For BN (wurtzite), a volume per atom of 5.742 Å³ is targeted, with a tolerance of 0.007 Å³. The strain along [11-20] under uniaxial stress is varied, and each setting is calculated with PET-OMAD-S in UPET 0.3.1. Only the settings -3, -2, -1 and 0 % are accessible in the calculations.

The first run, at 0 %, gives 5.875 Å³. The value obtained so far was too high. It is known that stretching a crystal usually gives it more volume. The next run therefore used -2 %, on the side this points to. It gave 5.784 Å³. Following a straight line through the two latest results, the target should lie near -2.9 %. The run is made at -3 % and yields 5.738 Å³. This value is within the tolerance. The search ends after three runs.